An electron affinity of 3.084 eV, within 0.060 eV, is the target for a search among 14 films with (010) faces. Each candidate is calculated in turn with HSE06@PBE in GPAW 26.7.0. The calculations were performed on structures relaxed in advance with PBE.

Listed below is the band gap of every candidate, as known from earlier calculations.

\begin{tabular}{lrrr}
\hline
candidate & crystal structure & film & band gap (eV) \\
\hline
Al4As3F3(010) & Cm & 7.9 Å & 2.63 \\
Zn3HgS4(010) & Cm & 3.9 Å & 3.55 \\
Ta2O5(010) & Cmmm & 6.6 Å & 3.74 \\
MgBe3O4(010) & Cm & 5.7 Å & 5.74 \\
ZnAs(010) & Pbca & 7.3 Å & 1.66 \\
AlGaIn2N4(010) & Cm & 6.7 Å & 1.95 \\
Ga2S3(010) & Cc & 6.6 Å & 2.98 \\
LiSbSe2(010) & P2\_1/m & 14.4 Å & 0.66 \\
Al6As5P(010) & Cm & 6.0 Å & 1.03 \\
Si3GeO8(010) & Immm & 9.1 Å & 4.80 \\
Zn3Be3Se2S4(010) & Cm & 11.2 Å & 3.86 \\
Ga4As3P(010) & Cm & 8.0 Å & 1.74 \\
AlGa4P5(010) & Imm2 & 9.7 Å & 1.66 \\
AlGa3As2P2(010) & Cm & 9.9 Å & 1.55 \\
\hline
\end{tabular}

For films with (010) faces, earlier results indicate that the electron affinity is mostly smaller where the band gap is larger. Candidates are chosen accordingly. Calculation of the first candidate, MgBe3O4(010), yields 1.686 eV. A smaller band gap is sought because the last value is too low. The candidate Ga2S3(010) (2.98 eV) is taken and gives 3.837 eV. A linear estimate from the last two results places the target at a band gap near 3.95 eV. The closest remaining candidate is Zn3Be3Se2S4(010), at 3.86 eV, which yields 2.955 eV. A straight line through the last two results puts the target at a band gap of about 3.73 eV. Of the remaining candidates, Ta2O5(010) comes nearest (3.74 eV) and gives 3.111 eV. This result is close enough to 3.084 eV, and the crystal is taken as the one sought. In total, four runs were made.